WTe2 (P6_3/mmc): finding the number of layers that gives the wanted electron affinity

The question here is which number of layers gives WTe2 (P6_3/mmc) an electron affinity of 3.359 eV, within 0.006 eV. I calculated it with HSE06@PBE in GPAW. The crystal structures were relaxed with r2SCAN+rVV10 before these calculations. I have 1, 2, 3 and 4 layers to choose from when setting up runs, and nothing in between.

I started at 2 layers, which gives 3.290 eV. The result is too low. I made a second run at 4 layers to find the direction, and it gives 3.401 eV. Since 2 layers and 4 layers bracket the target, the next run is at 3 layers, between them, giving 3.359 eV. That is close enough to 3.359 eV, so I ended the search here.